The question is at which strain along [001] under uniaxial stress the electronic permittivity of TiO2 (P4_2/mnm) reaches 8.016, within 0.010, and PBE calculations in VASP are used to find it. Keep in mind that the available settings are limited to -1.2, 0, +1.2 and +2.4 %.

The search begins at 0 %, which gives 7.927.

That is too low, and since a single run does not show which way to go, a second run was made at +1.2 %, giving 8.023.

This is close enough to the target of 8.016, and the search ends after two runs.